We seek the share of Cd replaced by Zn at which the shear modulus of CdTe (zinc blende) reaches 21.39 GPa within 0.50 GPa, using calculations with PET-OMAD-S in UPET 0.3.1. Computations were restricted to 0, 25, 50, 75 and 100 %.

We start at 50 %, which gives 18.10 GPa. This falls short of the target, and a single point does not show which way to move. A run at 75 % gives 21.72 GPa. This is within tolerance: 75 % gives 21.72 GPa, found in two runs.